The aim here is to find the pressure that gives CO2 (Cmce) a lattice parameter c of 6.440 Å, within 0.010 Å. All runs use optB86b-vdW, in VASP 6.6.1. Values can be obtained at 0, 0.5, 1 and 2 GPa, but not in between.

At 0 GPa, the first run gives 6.516 Å. The next run uses 0.5 GPa and gives 6.445 Å. This choice follows from the last result, which was too high, and from the fact that pressure usually shortens the lattice parameters. That is within the tolerance, so no further run is needed.